We search 14 crystals that contain gallium for a minimum direct gap of 1.574 eV, within 0.100 eV, using r2SCAN+D3(BJ) calculations in the unnamed plane-wave code, one candidate after another.

From earlier calculations, the mean nearest-neighbour distance is already known for each candidate:

```
candidate          mean nearest-neighbour distance (Å)
Ga2SeS (Cm)                                       2.38
Al2Ga2SnO8 (C2/m)                                 1.84
AgGaS2 (I-42d)                                    2.34
ScGaAu2O4 (P-3m1)                                 2.05
Zn2GaCuS4 (I-42m)                                 2.29
Al2GaInN4 (P-42m)                                 1.94
Ga2InAs2P (P3m1)                                  2.43
Al3GaO6 (R-3)                                     1.85
GaS (C2/m)                                        2.33
GaB2N3 (R32)                                      1.53
YSc2Ga2N5 (Imm2)                                  2.17
AlGa2BAs4 (P3m1)                                  2.30
GaInTe3 (Cmc2_1)                                  2.67
Ga3AlAs4 (P-4m2)                                  2.44
```

Among crystals that contain gallium, earlier results show that a larger mean nearest-neighbour distance mostly goes with a smaller minimum direct gap. We use this to choose the next candidate.

The search begins with GaInTe3, whose minimum direct gap is 0.923 eV.

Too low. A smaller mean nearest-neighbour distance is needed, so Ga3AlAs4 (2.44 Å) is next, giving 1.390 eV.

Drawing a straight line through the last two results gives a mean nearest-neighbour distance of about 2.35 Å. The closest remaining candidate is AgGaS2, at 2.34 Å, which gives 1.621 eV.

Here the search ends, since this is the crystal we wanted.